The task is to find the pressure that brings the density of TiSi2 (Fddd) to 4.251 g/cm³, within 0.020 g/cm³. Calculations with SevenNet-l3i5 in SevenNet answer it. We restrict the search to 0, 4, 8, 12 and 16 GPa, since the setup allows runs at these settings only.

Our first run uses 4 GPa and returns 4.165 g/cm³. The current value is too low, and pressure raises the density. The next run therefore uses 12 GPa and returns 4.357 g/cm³. The last two runs define a straight line that meets the target at roughly 7.6 GPa. We take 8 GPa, the nearest available setting, and obtain 4.262 g/cm³. The result matches 4.251 g/cm³ within the tolerance, and the search stops after three runs.